At which thickness of a film with (11-20) faces does the density of states near the Fermi level of HfN (wurtzite) come to 0.473 states/eV per atom? The tolerance is 0.004 states/eV per atom. Runs are done with rev-vdW-DF2 in CP2K. The available settings are 3.5, 5.2, 6.9 and 8.6 Å. No others can be run.

The search starts at 3.5 Å, which gives 0.482 states/eV per atom. Run one was at an extreme setting. The value was above the target. Only one direction is left to search. 6.9 Å was tried next. Result: 0.442 states/eV per atom. 3.5 Å and 6.9 Å bracket the target. So 5.2 Å is tried next. Result: 0.473 states/eV per atom. The target was 0.473 states/eV per atom. This result is within the tolerance. No further runs are needed.